At which pressure does the density of Si7Ge8Sn (P-4m2) come to 4.32 g/cm³, within 0.02 g/cm³? This is found out here by a series of calculations with PBE, carried out in GPAW 26.7.0. It should be kept in mind that runs are possible at 0, 2, 4 and 6 GPa and at no other settings.

The search is started at 6 GPa, where 4.36 g/cm³ is obtained. A value that is too high has been obtained. As pressure raises the density, the next run is made at 2 GPa. This run yields 4.16 g/cm³.

Since the target falls between the values found at 2 GPa and 6 GPa, a setting between them is chosen next: 4 GPa. This gives 4.26 g/cm³. Settings 4 GPa and 6 GPa are neighbours, and their results enclose the target, 4.32 g/cm³. Neither of them is close enough, so the search ends without a match. The best result, 4.36 g/cm³, is given by 6 GPa. By linear interpolation, the target would be reached at about 5.2 GPa.